The pressure giving a band gap of 6.613 eV ± 0.040 eV for AlN (wurtzite) is sought. Runs are made with G0W0@PBE in VASP. Geometries: relaxed earlier with PBEsol. No settings other than 0, 5, 10 and 20 GPa can be run.

A first run at 5 GPa gives 6.026 eV.

Too low, but one run does not show which way to go. At 20 GPa, 6.621 eV is obtained.

This meets the target of 6.613 eV within the tolerance. No further runs were made.